The task is to find, among 12 films with (11-20) faces, one with an electron affinity of 3.64 eV within 0.05 eV. The electron affinity is calculated with r2SCAN+rVV10 in the unnamed code, candidate by candidate. The crystal structures were relaxed beforehand with PBEsol. The table lists the band gap of each candidate as obtained in earlier calculations.

```
candidate          crystal structure                    film  band gap (eV)
Al2GaSb3(11-20)                 P3m1                   4.3 Å          1.520
Zn3Hg2S5(11-20)                    –   8 Å, S at the surface          1.830
In3AsPN(11-20)                  P3m1                   6.0 Å          0.734
AlIn4As2P3(11-20)                R3m                   6.2 Å          0.777
GaIn3AsN3(11-20)                P3m1                   5.4 Å          0.242
Zn3Hg2TeS4(11-20)                  –  8 Å, Te at the surface          1.856
AlInAsP(11-20)                   R3m                   4.1 Å          2.183
CaFeSO(11-20)                 P6_3mc                   9.3 Å          0.411
GeSnPb3C3(11-20)                P3m1                   7.9 Å          0.407
Zn3Hg2SeS4(11-20)                  –  8 Å, Se at the surface          1.803
CdHg4Te4Se(11-20)                R3m                   9.1 Å          0.984
La3YO6(11-20)                   P3m1                   5.8 Å          2.870
```

The choice is guided by earlier results for films with (11-20) faces: there, a larger band gap mostly means a smaller electron affinity.

The first candidate is AlIn4As2P3(11-20), with an electron affinity of 4.65 eV. The result is above the target, so the next candidate has a larger band gap. Al2GaSb3(11-20), at 1.520 eV, gives 3.72 eV. A straight line through the last two results meets the target at a band gap of about 1.584 eV, so we calculate Zn3Hg2SeS4(11-20), the nearest remaining at 1.803 eV, and get 4.21 eV. Contrary to the rule of thumb, Zn3Hg2SeS4(11-20) moved the result away from the target. Band gap alone does not decide it, and we go on. Since the value is too high, we pick AlInAsP(11-20), whose band gap is larger at 2.183 eV. The result is 3.62 eV. This is the crystal that was looked for, and the search ends.